**Sheets that contain tellurium screened for a target ionisation energy**

The question is this. Which of 9 sheets that contain tellurium has an ionisation energy of 4.74 eV, within 0.02 eV? The ionisation energy is calculated for one candidate at a time, with r2SCAN in GPAW 26.7.0. The geometries were not relaxed with the same method. They had been relaxed with rev-vdW-DF2 in advance. For each candidate, the band gap has already been calculated. We collect these values here.

| candidate | form | band gap (eV) |
|---|---|---|
| WTe2 | 3 layers | 1.043 |
| WTeSe | 4 layers | 0.394 |
| SnTe | single layer | 0.782 |
| WMoTe2Se2 | single layer | 1.378 |
| Ge2TeSe | single layer | 0.647 |
| MoTe2 | turned 180°, Te over Mo | 1.080 |
| WMoTe4 | 2 layers | 1.093 |
| Pb2TeSe | single layer | 1.139 |
| SnSb2Te4 | parallel, Te over Sb | 0.552 |

Earlier results for sheets that contain tellurium show a pattern. Those with a larger band gap mostly have a higher ionisation energy. This guides the choice of candidates.

We begin with SnTe. The result is 4.60 eV.

Too low. We move to a larger band gap and select WTe2, with 1.043 eV. There the value is 4.74 eV.

The result matches the target of 4.74 eV. This crystal is the one sought.